# Biaxial strain in the (001) plane as a control parameter for the in-plane stress of CsAgO (I4/mmm)

We want to find the biaxial strain in the (001) plane at which CsAgO (I4/mmm) has an in-plane stress of -0.5 GPa, to within 0.1 GPa. The calculations are done with PBE in CP2K 2026.2. Keep in mind that calculations are possible at -2, -1, +1 and +2 % and at no other settings.

At +1 %, the first calculation gives 0.4 GPa. Known from physics: more stretching needs more tensile stress. With the current value too high, the search moves to -2 % and obtains -0.9 GPa. A straight line through the two latest points gives about -1.1 %. We run the nearest available setting, -1 %, and get -0.4 GPa. With this, the target of -0.5 GPa is met within the tolerance, and the search stops.